## Finding a crystal with a given mean nearest-neighbour distance among crystals that contain ruthenium

This study searches among 14 crystals that contain ruthenium for one with a mean nearest-neighbour distance of 2.66 Å, to within 0.03 Å, calculating candidates one by one with LDA in VASP.

For all candidates, the mean atomic mass is known in advance, as shown below.

| candidate | structure | mean atomic mass (u) |
|---|---|---|
| Zr2NiRuSi2 | R-3m | 66.4 |
| RuMo | WC type | 98.5 |
| RuSi | P6_3/mmc | 64.6 |
| SrCaRu2O6 | I-42m | 42.6 |
| IrRu | P4/mmm | 146.6 |
| RuSe2 | CdI2 type | 86.3 |
| Ru2N | R-3m | 72.0 |
| LaRu3Ge2 | P6/mmm | 97.9 |
| NiRu2 | Immm | 86.9 |
| Ag3Ru7 | P-6m2 | 103.1 |
| NbRuO4 | Cmmm | 43.0 |
| Ni3RuSi3Ge | R3 | 54.3 |
| NbCoRuMo | Pmmm | 87.2 |
| Ti2NiRuSi2 | R-3m | 51.9 |

In earlier results for crystals that contain ruthenium, candidates with a higher mean atomic mass have mostly had a larger mean nearest-neighbour distance. This is used here to narrow the choice.

We begin with Ni3RuSi3Ge, for which the calculation gives 2.36 Å. As the result falls short of the target, we turn to a crystal with a higher mean atomic mass, namely NbCoRuMo (87.2 u), which yields 2.65 Å. Its result matches the target of 2.66 Å within the tolerance, so the search stops after two runs with this crystal.